Reaching a target density of states near the Fermi level in Ti3Co3Si2Ge (P-6) by varying the strain along [0001] under uniaxial stress

The question addressed by these TPSS calculations in VASP 6.6.1 is at which strain along [0001] under uniaxial stress the density of states near the Fermi level of Ti3Co3Si2Ge (P-6) equals 0.774 states/eV per atom, within a tolerance of 0.010 states/eV per atom. All crystals were first relaxed with r2SCAN, and the calculations were then performed on the relaxed structures. Only the settings -1.5, 0, +1.5 and +3 % were available for the runs.

A first calculation at 0 % returns 0.747 states/eV per atom.

The first value lies below the target, but with only one point the direction is unclear. A second run at +1.5 % gives 0.701 states/eV per atom.

A straight line through the last two runs reaches the target at about -0.9 %. The nearest available setting is -1.5 %, which gives 0.813 states/eV per atom.

Both neighbouring settings, -1.5 % and 0 %, miss the tolerance, although the target of 0.774 states/eV per atom lies between their results. The search therefore reports 0 % as the closest, with 0.747 states/eV per atom. Interpolating linearly between the two results gives an estimate of about -0.6 %.

The runs discussed above are summarized below, listed in the sequence in which they were made.

```
strain (%)  DOS within 0.2 eV of the Fermi level (states/eV per atom)
0                                                               0.747
1.5                                                             0.701
-1.5                                                            0.813
```